Searching crystals of three elements for a wanted Young's modulus

Task: which of 11 crystals of three elements has a Young's modulus of 37.8 GPa, within 4.0 GPa? We calculate the Young's modulus with rVV10 in the unnamed code, one candidate at a time. Earlier calculations give the volume per atom of each candidate. The table lists them.

| candidate | volume per atom (Å³) |
|---|---|
| GePbSe3 (P3m1) | 26.167 |
| PtSe2O5 (C2/c) | 14.891 |
| Ge2SeS (P2_1/c) | 23.688 |
| Zn5HgS6 (P1) | 19.467 |
| TiCoCl6 (R3) | 22.824 |
| PtSO (P3m1) | 14.814 |
| Li2ReCl6 (R-3) | 21.383 |
| W2Te3Se (P3m1) | 25.216 |
| AlBP2 (P-4m2) | 16.203 |
| ThSe2S (Pm) | 28.618 |
| NbWSe4 (P-6m2) | 22.125 |

Earlier results for crystals of three elements show a pattern. Those with a larger volume per atom mostly have a lower Young's modulus. This guides our choice. Candidate 1 is NbWSe4. We get a Young's modulus of 68.2 GPa. Too high. We move to a larger volume per atom and choose W2Te3Se, whose volume per atom is 25.216 Å³. The result is 73.3 GPa. Against the rule of thumb, W2Te3Se moves us away from the target. The volume per atom is clearly not all that counts. The search continues. Since we are above the target, we choose a crystal with a larger volume per atom. ThSe2S, at 28.618 Å³, gives 37.8 GPa. The search ends here, after three runs. This is the crystal we looked for.